## Tuning the lattice parameter a of SiO2 (P6_322) by share of Si replaced by Ge

Here we look for the share of Si replaced by Ge at which the lattice parameter a of SiO2 (P6_322) equals 5.1735 Å, within 0.0050 Å, based on PBE calculations in the unnamed code. Runs are available only at the following settings: 0, 25, 50, 75 and 100 %.

The search starts at 0 %, which gives 5.1010 Å.

The search started at one end of the range of settings. That first value was too low, so the search has to head the other way. Trying 50 % gives 5.1325 Å.

The last step went the right way but not far enough, so the next run goes further, to 75 %. It gives 5.1718 Å.

That is within the tolerance of the target, so the search ends after three runs in total.

The table below lists all of these runs in the order in which they were made.

```
share replaced (%)   a (Å)
0                   5.1010
50                  5.1325
75                  5.1718
```